### Selecting crystals of space group Pmmm by formation energy

Goal: find, among 14 crystals of space group Pmmm, a crystal whose formation energy is within 0.100 eV/atom of -1.765 eV/atom. The formation energy of each candidate is calculated separately with PBE in Quantum ESPRESSO.

Values of mean nearest-neighbour distance from earlier calculations are available for all candidates and are shown in the following table.

```
candidate   mean nearest-neighbour distance (Å)
BaSrZrTiO6                                2.183
Hf2SiGe                                   2.730
SrZrRuPbO6                                2.174
ZrTiSi2                                   2.713
Ti2NbVO8                                  1.979
ZrHfSi2                                   2.733
CoRuWMo                                   2.692
MnCoNiPd                                  2.616
FeCoNiPt                                  2.583
Ni3Cu                                     2.479
MnFePt2                                   2.692
MgFeO2                                    2.142
Ta5AlC6                                   2.207
MnFePd5Pt                                 2.744
```

Earlier results show a trend for crystals of space group Pmmm. Those whose mean nearest-neighbour distance is larger mostly have a higher formation energy, and this guides the selection.

We start with ZrTiSi2: -0.517 eV/atom. The result exceeds the target. Moving to a smaller mean nearest-neighbour distance, we take Ni3Cu (2.479 Å), which gives 0.031 eV/atom. The result for Ni3Cu departs from the expected trend, which shows that the mean nearest-neighbour distance is only a rough guide. The search proceeds. Since the value is above the target, the next candidate has a smaller mean nearest-neighbour distance: Ti2NbVO8 at 1.979 Å, giving -2.735 eV/atom. A straight line through the last two results puts the target at a mean nearest-neighbour distance of about 2.154 Å. Of the remaining crystals, MgFeO2 comes nearest (2.142 Å) and gives -1.739 eV/atom. This is the crystal the search was looking for.